# Finding the biaxial strain in the (001) plane that gives KCu4S3 (P4/mmm) a chosen mean nearest-neighbour distance

Which biaxial strain in the (001) plane gives KCu4S3 (P4/mmm) a mean nearest-neighbour distance of 2.447 Å, within 0.001 Å? To find out, we calculate the mean nearest-neighbour distance with r2SCAN in the unnamed plane-wave code at several settings. Only the settings -2, -1, 0, +1 and +2 % are open to calculation, and no values in between can be tried.

At 0 %, the starting point, the result is 2.442 Å. So far the value is too low. Physics gives a clear hint here: stretching a crystal usually moves its atoms apart. Following that hint, we move to +1 % and obtain 2.447 Å. The search is finished, since this value is close enough to 2.447 Å. It took two runs.